Question: which of these 12 crystals that contain lithium reaches a maximum zone-centre phonon frequency without LO shift of 328.9 cm⁻¹, within 20.0 cm⁻¹? We answer it with MACE-MPA-0 in MACE 0.3.16, one candidate per run. We already know the volume per atom of every candidate from earlier calculations:

```
candidate    structure  volume per atom (Å³)
Li2Ta2CdO7      I4/mmm                 12.19
Li3FeN2           Ibam                  9.27
LiInPt2F8         I422                 13.48
Li2MgPb       P6_3/mmc                 22.72
Li6In5Cd          P3m1                 19.85
Li2AgP            Cmcm                 16.86
KLiTaNbO6           R3                 13.19
CaLiNiP2         I-4m2                 15.30
LiGa3As2Se2      P-4m2                 23.81
Li2AlGaO4         C2/m                  8.71
SrLiSn        P6_3/mmc                 28.96
LiLaTi2O6       P4/mmm                 11.86
```

This rule holds for crystals that contain lithium in earlier results: if the volume per atom is larger, the maximum zone-centre phonon frequency without LO shift is mostly lower. It guides the search. The first candidate is Li2AlGaO4. The calculation gives 616.7 cm⁻¹. This is too high. So we pick a crystal with a larger volume per atom: CaLiNiP2, with 15.30 Å³. It gives 460.1 cm⁻¹. A straight line through the last two results puts the target at a volume per atom of about 20.82 Å³. Of the crystals left, Li6In5Cd comes nearest, with 19.85 Å³. It gives 293.9 cm⁻¹. From the last two points, a straight line suggests a volume per atom near 18.89 Å³. We take Li2AgP, which has 16.86 Å³. The result is 392.4 cm⁻¹. We made four runs toward the target of 328.9 cm⁻¹. None of them found the wanted crystal. By the search rule and these results, its volume per atom should be between 16.86 Å³ and 19.85 Å³. There is no untried candidate in this range. The closest was Li6In5Cd, with 293.9 cm⁻¹.